**Finding the biaxial strain in the (0001) plane at which Al2InP3 (P3m1) reaches a target band gap**

At which biaxial strain in the (0001) plane does the band gap of Al2InP3 (P3m1) reach 1.756 eV, within 0.020 eV? This section answers the question with G0W0@PBE calculations in ABINIT. The structures were taken from an earlier relaxation with PBEsol. Calculations are available only at -3.6, -2.4, -1.2 and 0 %.

The first run, at 0 %, gives 1.880 eV.

A value that is too high at the extreme setting of the range leaves only one direction open. The search continued with −2.4 % and obtained 1.606 eV.

A straight line through the last two runs reaches the target at about −1.1 %. The nearest available setting is −1.2 %, which gives 1.761 eV.

The value falls within the tolerance, which ends the search after three runs.